**Picking one crystal from crystals of space group Fm-3m by its bulk modulus**

This search goes through 9 crystals of space group Fm-3m, one at a time, until one shows a bulk modulus of 78.28 GPa within 5.00 GPa. Method: PET-OMat-S in UPET 0.3.1.

The candidates, with volume per atom as known from earlier calculations:

| candidate | volume per atom (Å³) |
|---|---|
| Fe8CN | 10.6 |
| NaIn3 | 26.8 |
| Au7W | 17.7 |
| Li3As | 14.3 |
| Li3Bi | 19.0 |
| MnCo6O8 | 10.4 |
| La2TiFeO6 | 12.0 |
| SrSnBi2O6 | 16.7 |
| Li3Sb | 17.6 |

For crystals of space group Fm-3m, earlier calculations found a lower bulk modulus mostly where the volume per atom is larger. The next candidate is picked on that basis.

Li3Bi is calculated first and gives 27.30 GPa. That is below the target, so the next candidate should have a smaller volume per atom: Li3As, whose volume per atom is 14.3 Å³. It gives 38.64 GPa. To raise the result, the next crystal has a smaller volume per atom: Fe8CN, at 10.6 Å³. Its calculation gives 160.25 GPa. Following a straight line through the last two results, a volume per atom of about 13.1 Å³ should fit. La2TiFeO6, with 12.0 Å³, is the nearest remaining and gives 151.55 GPa. Nothing found after four runs. Going by the results and the search rule, the volume per atom sought lies between 12.0 Å³ and 14.3 Å³. No remaining candidate sits in that interval. The nearest result was that of Li3As, 38.64 GPa.